# Candidate search for a given band gap among crystals that contain calcium

Among 8 crystals that contain calcium, one with a band gap of 2.717 eV ± 0.090 eV is sought. Each candidate is calculated in turn, using PBE in VASP 6.6.1.

The table below lists the mean nearest-neighbour distance of every candidate, taken from earlier calculations.

```
candidate         mean nearest-neighbour distance (Å)
CaV2O6 (C2/m)                                    1.79
CaGe2 (R-3m)                                     2.73
BaCaTi2O6 (Amm2)                                 2.03
BaCaLiMgZn2 (Pm)                                 3.06
CaCuSO (Pmmm)                                    2.26
CaZn5O6 (P-4m2)                                  2.03
CaTe (NiAs type)                                 3.21
CaMg (Cmmm)                                      3.29
```

The choice relies on earlier results for crystals that contain calcium: where the mean nearest-neighbour distance is larger, the band gap is mostly smaller. The first candidate is CaCuSO, with a band gap of 0.000 eV. That is too low. Next comes a crystal with a smaller mean nearest-neighbour distance: CaV2O6, at 1.79 Å. It gives 2.684 eV. With a target of 2.717 eV, this crystal meets the criterion, and no further crystals are needed.